## Finding the biaxial strain in the (0001) plane that gives NiSe (NiAs type) a target Fermi velocity

We want to find the biaxial strain in the (0001) plane at which NiSe (NiAs type) has a Fermi velocity of 3.86 ×10⁵ m/s, give or take 0.01 ×10⁵ m/s. The runs use PBE in SIESTA. Calculations are possible at -2, -1, 0, +1 and +2 %, and at no other settings.

To begin, we calculate at 0 %. The result is 3.78 ×10⁵ m/s. We are below the target, but one run does not give us a slope. At +2 %, the next run gives 3.75 ×10⁵ m/s. We reverse the direction of the search and run at −1 %. There the value is 3.82 ×10⁵ m/s. Going by a straight line through the two latest results, the target should be at roughly −2.7 %. So we take −2 %, the nearest available, and obtain 3.86 ×10⁵ m/s. The result falls within the tolerance, which completes the search.

All runs are summarised in the following table, kept in the order in which they ran.

```
strain (%)  mean Fermi velocity (×10⁵ m/s)
0                                     3.78
2                                     3.75
−1                                    3.82
−2                                    3.86
```